We ask which of 11 crystals that contain arsenic has an effective electron mass of 0.08 mₑ, within 0.01 mₑ. We compute the effective electron mass for one candidate at a time with PBEsol in VASP 6.6.1.

The table gives the minimum direct gap of the candidates, taken from earlier calculations.

```
candidate            minimum direct gap (eV)
Al4GaB3As8 (Cm)                        0.442
Ga4As2PN (I-4)                         0.421
LaAs3O8 (Cm)                           2.514
Al2InAs3 (P3m1)                        0.790
K3Li3AsP (R3m)                         1.224
Al7AsP6 (R3m)                          2.145
Al2In4As3P3 (Pmm2)                     0.632
Al5Sb4As (R3m)                         0.392
Sr6GaAs5 (P6_3/mcm)                    0.865
AlGa2BAs4 (Cm)                         0.582
AlInAsP (Cm)                           1.020
```

Previous results on crystals that contain arsenic indicate that the effective electron mass is mostly larger where the minimum direct gap is larger. The search relies on this trend.

We compute AlGa2BAs4 first and obtain 0.31 mₑ. Since the value is above the target, we try Ga4As2PN, with a smaller minimum direct gap of 0.421 eV. This gives 0.06 mₑ. Fitting a straight line to the last two results gives a minimum direct gap of about 0.434 eV. Of the candidates left, Al4GaB3As8 lies closest with 0.442 eV. The calculation returns 0.14 mₑ. The search ends without a match. The results so far and the search rule place the wanted crystal at a minimum direct gap between 0.421 eV and 0.442 eV. No untried candidate has a minimum direct gap in that range. The closest result was that of Ga4As2PN, at 0.06 mₑ.